### Search over thickness of a film with (001) faces for the band gap of K3SbS4 (I-43m)

At which thickness of a film with (001) faces does the band gap of K3SbS4 (I-43m) reach 2.189 eV, within 0.008 eV? Calculations with PW91 in SIESTA answer this. Before these calculations, all structures had been relaxed with PBEsol. The data set covers 7.7, 11.5, 15.3 and 19.2 Å and no other settings.

First run: at 19.2 Å, 2.142 eV. At the end setting of the first run, the value was too low. So the search can only move one way. 15.3 Å comes next, with a result of 2.185 eV. This matches the target of 2.189 eV within the tolerance. The search stops after two runs.